The band gap of SnO2 (rutile) as a function of strain along [001] under uniaxial stress

We searched for the strain along [001] under uniaxial stress that brings the band gap of SnO2 (rutile) to 0.682 eV within 0.010 eV, calculating each setting with PBE in Elk. The available runs are restricted to -1.5, -0.75, 0, +0.75 and +1.5 %, and intermediate settings were not computed.

A first calculation at 0 % yields 0.624 eV. This is too low, and since one run does not show which way to go, we made a second run at +1.5 %, which gives 0.514 eV. By a linear estimate from the last two results the target lies near -0.79 %, so the next run was at -0.75 %, the closest available, giving 0.680 eV. That is close enough to the target, 0.682 eV, and the search stops here after three runs.